LuN (rock salt): setting the longitudinal speed of sound through the choice of share of Lu replaced by Ti

To find the share of Lu replaced by Ti at which LuN (rock salt) has a longitudinal speed of sound of 7.6 km/s (within 0.2 km/s), I ran a series of PET-OMAD-S calculations in UPET 0.3.1. No settings other than 0, 25, 50, 75 and 100 % can be used for the runs.

At 25 %, the calculation gives 6.1 km/s.

Because the result is too low and the trend is not yet known, I ran a second calculation at 50 %. The result was 6.8 km/s.

A straight line through the last two runs reaches the target at about 79 %. The nearest available setting is 75 %, which gave 7.7 km/s.

That is close enough to the target of 7.6 km/s, and the search concludes after three runs.